**Finding the pressure that gives HfGeO4 (P-4m2) a target band gap**

Which pressure brings the band gap of HfGeO4 (P-4m2) to 3.317 eV, within 0.020 eV? The answer is sought with PBE0@PBE in GPAW. Before these calculations, the crystal structures had been relaxed with PBE. Calculations are available only at the following settings: 0, 4, 8 and 16 GPa.

We start at 0 GPa and obtain 3.101 eV.

Starting at an extreme setting gave a value below the target. The remaining candidates therefore all lie on one side, and 4 GPa is tried next. The result is 3.203 eV.

A straight line through the last two runs reaches the target at about 8.5 GPa. The nearest available setting is 8 GPa, which gives 3.304 eV.

That falls within the tolerance, which ends the search. It took three runs in total.